The task is to find the share of Ni replaced by Al at which Ni (fcc) has a shear modulus of 76.4 GPa, within 2.0 GPa. For this, calculations are made with MACE-MPA-0 in MACE. It should be kept in mind that runs are possible at 0, 25, 50, 75 and 100 % and at no other settings.

A value of 70.0 GPa is found in the first run, which is made at 50 %.

So far the value is too low. One run is not enough to show which way to go, so the calculation is repeated at 25 %, giving 75.2 GPa. This meets the target: at 25 %, a value of 75.2 GPa is obtained.